The question is at which biaxial strain in the (0001) plane the electronic permittivity of Si5GeN8 (R-3m) reaches 5.44, within 0.01. Calculations with PBEsol in VASP provide the answer. Calculations are available only at -3, -2, -1 and 0 %, so the search is confined to these settings.

The first calculation, at 0 %, gives 5.55.

With the first run placed at one end of the range of settings and its result too high, the remaining candidates all lay on one side, and the following run, at -2 %, gave 5.44. This is close enough to the target of 5.44, and the search ended after two runs.